The question here is which of 16 crystals of space group P6/mmm has a mean nearest-neighbour distance of 2.756 Å, within 0.010 Å. The mean nearest-neighbour distance is calculated with r2SCAN in GPAW 26.7.0, one candidate at a time.

Below, each candidate is listed with its mean atomic mass, which was known beforehand.

| candidate | mean atomic mass (u) |
|---|---|
| Al2Mo | 50.0 |
| LaAl3Ag2 | 72.6 |
| LiCu2 | 44.7 |
| LaPd5 | 111.8 |
| LaGa2 | 92.8 |
| Li2Pt | 69.7 |
| YCu5 | 67.8 |
| CdCo | 85.7 |
| LiCu5 | 54.1 |
| BaRu2 | 113.2 |
| NaAlPt3 | 127.0 |
| Ca2PtGe3 | 82.2 |
| Sr2PtGe3 | 98.0 |
| HfC2 | 67.5 |
| NbGa2 | 77.5 |
| MgCo6Sn6 | 83.9 |

For crystals of space group P6/mmm, earlier results suggest that the mean atomic mass and the mean nearest-neighbour distance mostly rise together: a higher mean atomic mass tends to mean a larger mean nearest-neighbour distance. I chose the candidates with this in mind.

First came MgCo6Sn6. Its mean nearest-neighbour distance came out at 2.624 Å.

That is too low, so the next candidate has a higher mean atomic mass: Sr2PtGe3, with 98.0 u. It gave 2.711 Å.

Drawing a straight line through the last two results, the target should lie near a mean atomic mass of 105.3 u. The closest remaining candidate is LaPd5 (111.8 u), which gave 2.761 Å.

That matches the target of 2.756 Å within the tolerance, so this is the crystal I was looking for. It took three runs to find it.